Finding a target minimum direct gap among crystals of space group Imm2

The task: find, among 9 crystals of space group Imm2, a crystal whose minimum direct gap equals 0.470 eV to within 0.100 eV. PBEsol calculations in the unnamed code handle one candidate at a time.

Earlier calculations give the formation energy of each candidate, as the following table lists.

```
candidate,formation energy (eV/atom)
SrHfGa2O6,-2.53
Mg2Zn2CdTe5,-0.55
Cd3Te2Se,-0.44
Al2In3Sb5,-0.09
SrSc2HfO6,-3.40
Cd4HgS5,-0.55
Sr2Ca2Bi2O,-1.54
Al3As2P,-0.48
MgCdHg3S5,-0.53
```

Among crystals of space group Imm2, a higher formation energy mostly goes with a smaller minimum direct gap, according to earlier results. This guides our choice of candidates.

Mg2Zn2CdTe5 comes first. Its minimum direct gap is 1.365 eV.

That is too high, so we take a crystal with a higher formation energy: Cd3Te2Se, with −0.44 eV/atom. It gives 0.473 eV.

That matches the target 0.470 eV within the tolerance, and the search stops at this crystal after two runs.